Which of the films that contain magnesium has the electron affinity we want

We look for a crystal with an electron affinity of 3.5 eV, within 0.1 eV, among 11 films that contain magnesium, calculating one candidate after another with r2SCAN in GPAW 26.7.0. The band gap of every candidate is known from earlier calculations and is listed here.

| candidate | crystal structure | film | band gap (eV) |
|---|---|---|---|
| MgTiO3(001) | C2/m | 6.4 Å | 3.5 |
| MgHgSe2(11-20) | R3m | 8.6 Å | 1.8 |
| Cs2MgCdBr6(10-10) | P-3m1 | 6.6 Å | 4.2 |
| MgHf2O5(001) | Cmcm | 5.2 Å | 3.9 |
| MgPbSe2(11-20) | R-3m | 8.1 Å | 2.1 |
| MgGeP2(110) | I-42d | 8.2 Å | 1.3 |
| MgAl2C2(10-11) | P-3m1 | 5.2 Å | 1.6 |
| MgS2(11-20) | R-3m | 9.8 Å | 1.4 |
| MgSiAs2(110) | I-42d | 6.3 Å | 0.6 |
| MgHg2S3(11-20) | P3m1 | 8.2 Å | 1.7 |
| MgC2(001) | I4/mmm | 8.4 Å | 3.0 |

Earlier results for films that contain magnesium show that those with a larger band gap mostly have a smaller electron affinity, which helps to guide the choice.

The search opens with MgHgSe2(11-20), and the result is 4.3 eV. That is too high, so the next candidate should have a larger band gap: MgC2(001), with 3.0 eV. It gives 4.1 eV. Since the value is above the target, a crystal with a larger band gap comes next. MgTiO3(001), whose band gap is 3.5 eV, yields 3.6 eV. This is the crystal being sought, so the search ends here.